The question is which of 9 crystals that contain oxygen has a band gap of 5.651 eV. A tolerance of 0.100 eV is allowed. Each candidate is calculated one at a time with LDA in ABINIT. The structures used here come from a relaxation with HSE06. The table below lists the known mean atomic mass of each candidate.

| candidate | structure | mean atomic mass (u) |
|---|---|---|
| NaLiTa2O6 | R3 | 49 |
| CuScO2 | R-3m | 35 |
| Zr2HfTiS4O4 | C2 | 50 |
| YBiO3 | P-3m1 | 69 |
| GaAsO3 | R3m | 39 |
| Ba2TiSnO6 | Fm-3m | 54 |
| Li6PBrO5 | F-43m | 18 |
| SiO2 | I-42d | 20 |
| Ba2Al3InO8 | P3 | 43 |

Among crystals that contain oxygen, a higher mean atomic mass mostly goes with a smaller band gap. Earlier results show this. We use it to pick the next candidate.

1. Ba2TiSnO6 is calculated first. Its band gap is 2.939 eV.
2. The value falls short of the target. We pick a lower mean atomic mass. SiO2 has 20 u and yields 5.640 eV.

This crystal meets the target of 5.651 eV. The search stops here.